Crystals that contain sulfur selected by effective hole mass

Calculations with PBEsol in GPAW, carried out for one candidate at a time, are used to find which of 9 crystals that contain sulfur has an effective hole mass of 0.294 mₑ within 0.030 mₑ.

Earlier calculations give the band gap of each candidate, as listed in the following table.

| candidate | structure | band gap (eV) |
|---|---|---|
| Cd4TeS3 | Cm | 0.36 |
| K2Hg3Sn2S8 | C2 | 1.27 |
| Cd6Te2SeS3 | Cm | 0.50 |
| SnPbS4 | I-4 | 0.84 |
| Zr2SN2 | P-3m1 | 0.52 |
| Na2TaNbS6 | R3 | 1.35 |
| In4SeS3 | Pm | 0.66 |
| Rb2S3 | Cmc2_1 | 1.24 |
| ZnBeS2 | P6_3mc | 2.71 |

Among crystals that contain sulfur, a larger band gap has in earlier results mostly gone together with a larger effective hole mass, and the selection follows this relation. The initial calculation, for Na2TaNbS6, yields 0.781 mₑ. A result above the target calls for a crystal with a smaller band gap. The next candidate, SnPbS4 (0.84 eV), gives 0.423 mₑ. A straight line through the last two results places the target at a band gap of about 0.66 eV. Of the remaining candidates, In4SeS3 comes closest (0.66 eV) and gives 0.302 mₑ. With its result inside the tolerance, this crystal is the one sought, and no further candidates are examined.